### Screening crystals of two elements for a wanted longitudinal speed of sound

Question: which of 12 crystals of two elements has a longitudinal speed of sound of 3.8 km/s, within 0.2 km/s? The longitudinal speed of sound is calculated for one candidate at a time, with r2SCAN in the unnamed plane-wave code. Listed here: volume per atom for every candidate, taken from earlier calculations.

```
candidate   structure  volume per atom (Å³)
NbO2           I4_1/a                11.756
GeSn             P2_1                25.916
ZrTe        NiAs type                24.123
InAs        rock salt                22.935
YMg             P-6m2                28.691
Ni3Pd      Cu3Au type                11.739
Li3Cu      Cu3Au type                15.122
Al3Ag          P4/mmm                16.251
In2Ru          P4/mmm                21.056
Ba3O         P6_3/mcm                43.624
Co2C             Pnnm                 8.876
SnSe         P4_2/mmc                30.213
```

For crystals of two elements, earlier results link a larger volume per atom with a lower longitudinal speed of sound in most cases. Candidates are picked with this in mind. Starting with NbO2, the longitudinal speed of sound comes out at 7.8 km/s. To bring the value down, YMg is chosen (volume per atom 28.691 Å³, larger). Result: 3.8 km/s. This is the crystal that was looked for, so the search stops here.